Calculations with r2SCAN in VASP 6.6.1 are used to determine the pressure at which the mean nearest-neighbour distance of HfWSiC (R3m) equals 2.2767 Å, within 0.0030 Å. Calculations can be carried out at the following settings only: 0, 5, 10 and 20 GPa.

The search is begun at 0 GPa, where 2.2902 Å is found. The next setting is fixed by the observation that pressure usually brings the atoms closer together. As the present value is too high, the run is made at 5 GPa. It gives 2.2760 Å. This value is accepted, as it lies within the tolerance of the target.